Calculations with PBEsol in VASP 6.6.1 were run for MgAl2C2 (P-3m1) to find the biaxial strain in the (0001) plane giving a density of 2.89 g/cm³, within 0.01 g/cm³. The available settings were -1.2, 0, +1.2 and +2.4 %, and no runs were made at other values.

A first run was made at 0 %. It gave 2.98 g/cm³. The value at that point was too high. Since stretching a crystal usually lowers its density, the next run used +2.4 %, which gave 2.87 g/cm³.

The results at 0 % and +2.4 % bracketed the target. A run at +1.2 %, in between, gave 2.93 g/cm³. We found no available setting that gave 2.89 g/cm³ within the tolerance. The target fell between the results of the adjacent settings +1.2 % and +2.4 %, with +2.4 % the closer at 2.87 g/cm³. A linear estimate put the crossing near +2.0 %.